**Control of maximum zone-centre vibration frequency in CdHgTeS (R3m) by share of Cd replaced by Zn**

This study identifies, by calculation, the share of Cd replaced by Zn required for the maximum zone-centre vibration frequency of CdHgTeS (R3m) to equal 295.24 cm⁻¹ within 2.00 cm⁻¹. All runs use PBEsol as implemented in the unnamed code. Runs are available exclusively at 0, 33.3, 66.7 and 100 %, and no intermediate settings were examined.

A first run is performed at 0 % and gives 264.13 cm⁻¹. The starting setting lay at the end of the available range and produced a value that was too low. Only settings on one side are thus admissible, and 66.7 %, tested next, gives 294.90 cm⁻¹. Agreement with 295.24 cm⁻¹ is thus achieved within the tolerance, concluding the search after two runs.